We search 10 films with (001) faces for one with an electron affinity of 2.6 eV to within 0.1 eV, running HSE06@PBE calculations in GPAW 26.7.0 one candidate at a time. Structural relaxation was done in a separate step with r2SCAN, ahead of these calculations.

From earlier calculations we already know the band gap of each candidate:

| candidate | crystal structure | film | band gap (eV) |
|---|---|---|---|
| BaWO4(001) | I4_1/a | 12.5 Å | 6.354 |
| KHgSe(001) | C2/m | 7.2 Å | 1.504 |
| SrZrO3(001) | Pnma | 5.8 Å | 4.856 |
| CsI3(001) | Pnma | 15.7 Å | 2.773 |
| SiO2(001) | C2/c | 10.3 Å | 3.966 |
| ZrGeO4(001) | I4_1/a | 10.5 Å | 5.847 |
| SnS2(001) | Fd-3m | 10.5 Å | 1.824 |
| MgF2(001) | Pa-3 | 7.4 Å | 7.835 |
| MgSe(001) | rock salt | 16.3 Å | 2.782 |
| CsReO4(001) | I4_1/amd | 14.7 Å | 5.860 |

We let earlier results for films with (001) faces guide the choice. In those, the ones with a larger band gap mostly have a smaller electron affinity.

The search begins with ZrGeO4(001), which gives 2.9 eV.

With the result above the target, the next choice is BaWO4(001), which has a larger band gap of 6.354 eV. Its result is 1.7 eV.

The last two results, joined by a straight line, call for a band gap of about 5.974 eV. We take CsReO4(001), the nearest remaining match at 5.860 eV, and get 2.6 eV.

That meets the target of 2.6 eV, and this crystal is the one we were after.